Calculations with PBEsol in GPAW 26.7.0 are used to locate the thickness of a film with (11-20) faces at which Al2PN (R3m) has a surface energy of 0.885 J/m², within 0.020 J/m². Calculations are available only at 5.2, 6.9, 8.6 and 10.3 Å.

The search starts at 10.3 Å, where the result is 0.437 J/m².

A value that is too low at the extreme setting of the range leaves only one direction open. The search continued with 8.6 Å and obtained 0.541 J/m².

The direction was right, but the step fell short, so the search proceeds to 5.2 Å. The result is 0.890 J/m².

With this result inside the tolerance, the search is complete.